The minimum direct gap of HfSeS (P3m1) as a function of number of layers

For HfSeS (P3m1), we seek the number of layers at which the minimum direct gap equals 2.10 eV within 0.01 eV, using LAK calculations in VASP. These calculations start from structures that had already been relaxed with PBE+D3(BJ). For reference, the available settings are 1, 2, 3 and 4 layers, and no others.

At 4 layers, the first calculation yields 2.01 eV. Since the first run already used the outermost setting and fell short, only one side of the range is left to try. With 3 layers, the value comes out at 2.03 eV. The target is still ahead in the same direction. A run at 2 layers gives 2.10 eV. This falls within the tolerance, so the search is complete.